# Search over the biaxial strain in the (0001) plane for a target minimum direct gap of B6P (R-3m)

The aim of this part was to find the biaxial strain in the (0001) plane at which the minimum direct gap of B6P (R-3m) reached 2.46 eV, within 0.01 eV. To answer this, calculations were run with PBEsol in GPAW 26.7.0. Runs were possible only at the settings -1.2, 0, +1.2 and +2.4 %, so the calculations were limited to these values.

The search began at +2.4 %, with a result of 2.34 eV.

Since the first run had been at the end of the available settings and its value was too low, the remaining candidates all lay on one side. Running +1.2 % next gave 2.37 eV.

Since the last step moved toward the target without reaching it, the next run was made further on, at 0 %, and gave 2.42 eV.

From a straight line through the two most recent runs, the target lay at about -1.0 %. The next run was made at -1.2 %, the nearest available setting, and gave 2.48 eV.

The results for -1.2 % and 0 %, two neighbouring settings, bracketed 2.46 eV, but neither was close enough. The search therefore ended without a match. -1.2 % was the closest, giving 2.48 eV, and a straight line between the two points crossed the target near -0.8 %.